For Cd4Se3S (Cm), I want to know at which thickness of a film with (010) faces the minimum direct gap equals 2.43 eV to within 0.04 eV. I run SIESTA with PBE at a series of settings to find out. For this question I am limited to the settings 4.3, 6.5, 8.7 and 10.8 Å, and I cannot place runs between them.

I started at 10.8 Å, which gives 1.59 eV. First run: extreme setting, value too low. Remaining settings lie on one side. Run at 8.7 Å gives 1.76 eV.

The direction was right, but the step was too short. The next run, further on at 6.5 Å, gives 1.96 eV. I kept going in the same direction, to 4.3 Å, since the last step was not large enough. This gave 2.44 eV. That is close enough to the target of 2.43 eV, and the search ends here.